## Locating the target ionisation energy in a screen of films that contain aluminium

Using PBE in ABINIT 10.8.3, we calculate the ionisation energy of 14 films that contain aluminium one by one until one reaches 6.2 eV within 0.1 eV.

The band gap of each candidate is known from earlier calculations:

```
candidate        crystal structure                    film  band gap (eV)
AlB2AsP2(11-20)               P3m1                   7.0 Å            0.8
Al2Ga2AsP3(010)                 Cm                   5.9 Å            1.1
AlH3(11-20)                   R-3c                  11.2 Å            1.7
Al2S3(10-11)                  R-3c                   5.0 Å            2.0
AlGaPN(11-20)                  R3m                   7.1 Å            1.0
AlGaInP3(11-20)               P3m1                   6.0 Å            0.7
Al2O3(110)                    C2/m                  11.4 Å            3.3
AlB2P3(11-20)                 P3m1                   8.5 Å            0.5
Al2Ga3P5(11-20)                R3m                   7.8 Å            1.3
KAlBrF3(100)                     –  7 Å, Br at the surface            4.4
AlB2N3(100)                  I-4m2                   8.2 Å            1.5
GaAl3N4(010)                    Cm                   4.7 Å            1.8
Al5AsP4(11-20)                 R3m                   5.9 Å            0.4
Sc2AlIn2N5(010)               Imm2                   6.8 Å            1.2
```

Among films that contain aluminium, a larger band gap has mostly gone with a higher ionisation energy in earlier results, and the choice follows this. Starting with AlB2AsP2(11-20), we obtain an ionisation energy of 5.4 eV. The result is below the target, so the next candidate has a larger band gap. Al2S3(10-11), at 2.0 eV, gives 6.2 eV. With the target, 6.2 eV, met, this is the crystal sought. The search ends after two runs.